A density of 13.76 g/cm³, within 0.60 g/cm³, is the target of this search among 10 crystals that contain tungsten. For each candidate, the density is obtained from a separate PBE calculation in CP2K 2026.2. The following table gives the known mean atomic mass of every candidate.

| candidate | structure | mean atomic mass (u) |
|---|---|---|
| NbW2Mo | Imm2 | 139 |
| Ta2WSi6 | C222 | 79 |
| Al8NiCuW2 | P4/mmm | 59 |
| WMoTeO9 | Amm2 | 46 |
| Ag4WO4 | I4/mmm | 75 |
| W2SiGeO8 | Pmmm | 50 |
| ReW4 | R-3m | 184 |
| TiNbW2Si4 | Pmm2 | 78 |
| TiWSi2 | R-3m | 72 |
| Ta3Pt5W2 | P4/mmm | 189 |

In earlier results for crystals that contain tungsten, the density is mostly higher when the mean atomic mass is higher. The selection of candidates is based on this.

1. As the first candidate, TiWSi2 is calculated, and its density comes out as 7.45 g/cm³.
2. This result is below the target, so a crystal with a higher mean atomic mass is taken next: NbW2Mo, whose mean atomic mass is 139 u. It gives 14.00 g/cm³.

This is within the tolerance around the target of 13.76 g/cm³, so this crystal is the one sought. The search is ended after two runs.